The question is which of 8 crystals with the spinel structure reaches a band gap of 3.7 eV, give or take 0.2 eV. Each candidate gets its own MS2 calculation in GPAW 26.7.0. The atomic positions and cells were relaxed with PBEsol first. We start from the mean atomic mass of each candidate, which is already known:

<table>
<tr><th>candidate</th><th>mean atomic mass (u)</th></tr>
<tr><td>MnGa2O4</td><td>36.91</td></tr>
<tr><td>MgAl2O4</td><td>20.32</td></tr>
<tr><td>Si2GeN4</td><td>26.40</td></tr>
<tr><td>AlFe2O4</td><td>28.95</td></tr>
<tr><td>ZnAl2O4</td><td>26.19</td></tr>
<tr><td>Ga2CoO4</td><td>37.48</td></tr>
<tr><td>Ga2CuO4</td><td>38.14</td></tr>
<tr><td>AlNi2O4</td><td>29.77</td></tr>
</table>

Earlier results for crystals with the spinel structure show that those with a higher mean atomic mass mostly have a smaller band gap. We can use that to guide the choice. First up is Ga2CuO4: 0.0 eV. Since the result is below the target, we pick Si2GeN4 with its lower mean atomic mass of 26.40 u. That gives 3.6 eV. That's within the tolerance of the target, so we have found our crystal.